This search looked for a minimum direct gap of 4.238 eV, within 0.070 eV, among 8 crystals of space group R3m. The minimum direct gap was computed candidate by candidate with LDA in VASP. All structures were taken from prior relaxations with r2SCAN.

The mean atomic mass of each candidate was already known and is listed below.

```
candidate,mean atomic mass (u)
Al4GaAsP4,37.65
Zn2TeS,72.60
ZrGeC2,46.97
AlGa4P5,46.07
AlGa4N5,37.59
AlGa4As5,68.05
AlN,20.49
Ga2In2AsP3,67.12
```

The choice of candidates followed a trend seen in earlier results for crystals of space group R3m: where the mean atomic mass was higher, the minimum direct gap was mostly smaller.

The first calculation, for ZrGeC2, returned 1.121 eV. Too low. A lower mean atomic mass was sought, and AlN, at 20.49 u, gave 4.233 eV. The match was found here, after two runs.